Among 8 crystals that contain germanium, one with a maximum zone-centre phonon frequency without LO shift of 494 cm⁻¹ within 20 cm⁻¹ is sought. MS2 calculations in VASP 6.6.1, one candidate at a time.

Known volumes per atom of the candidates, taken from earlier calculations, are listed below.

```json
[
  {"candidate": "GePb (zinc blende)", "volume per atom (Å³)": 31.633},
  {"candidate": "TiGe (zinc blende)", "volume per atom (Å³)": 24.586},
  {"candidate": "SiGe (R-3m)", "volume per atom (Å³)": 21.383},
  {"candidate": "GeSn (zinc blende)", "volume per atom (Å³)": 28.631},
  {"candidate": "SiGe (zinc blende)", "volume per atom (Å³)": 21.422},
  {"candidate": "MgGeN2 (P3m1)", "volume per atom (Å³)": 12.049},
  {"candidate": "Mg2Ge (antifluorite)", "volume per atom (Å³)": 21.498},
  {"candidate": "GeSnO4 (Cmmm)", "volume per atom (Å³)": 10.819}
]
```

For crystals that contain germanium, earlier results link a larger volume per atom mostly to a lower maximum zone-centre phonon frequency without LO shift. The choice of candidates follows this.

Starting with GeSn: maximum zone-centre phonon frequency without LO shift 238 cm⁻¹. Since the result falls short, the next pick has a smaller volume per atom: SiGe (R-3m) at 21.383 Å³, yielding 505 cm⁻¹. Close enough to 494 cm⁻¹, so this is the crystal sought.